Calculations with PBEsol in VASP are used to answer one question: at which biaxial strain in the (0001) plane does MgZnHgS3 (P3m1) reach a volume per atom of 22.121 Å³, within 0.030 Å³? The available settings are limited to -2.4, -1.6, -0.8 and 0 %. Other settings cannot be computed.

Our first run is at 0 %. It yields 22.336 Å³.

Here the result is too high. Since stretching a crystal usually gives it more volume, we can tell where to look rather than guess. The next run uses -0.8 %, and it yields 22.126 Å³. We are now within the tolerance, and the search is complete.